For Nb5C2N3 (R-3m), we look for the biaxial strain in the (10-10) plane at which the in-plane stress comes to 2.48 GPa within 0.50 GPa. All runs use PBE and are done in VASP 6.6.1. Runs can be done at -1, -0.5, +0.5 and +1 %, but not at any setting in between or beyond.

The search begins at -1 %, with a result of -5.45 GPa.

The value we have is too low, and we know that more stretching needs more tensile stress. That points us to +0.5 %. This run gives 2.62 GPa.

That falls close enough to 2.48 GPa, and the search is done.

For exactly 2.48 GPa, interpolation between the runs gives a setting of about +0.474 %.